# The biaxial strain in the (100) plane needed for a chosen mean nearest-neighbour distance in Si5Ge3 (Cm)

For Si5Ge3 (Cm), which biaxial strain in the (100) plane brings the mean nearest-neighbour distance to 2.3982 Å, within 0.0020 Å? We calculate it with PET-OMat-S, using UPET. The settings we can actually compute are -1.5, 0, +1.5 and +3 %, and no others.

We start at 0 % and get 2.3817 Å.

The value so far is too low. Since stretching a crystal usually moves its atoms apart, the next setting to try is +3 %, and it gives 2.4124 Å.

From the last two runs, a straight line gives about +1.6 %. Closest available is +1.5 %, which gives 2.3970 Å.

That is inside the tolerance. No further runs are needed.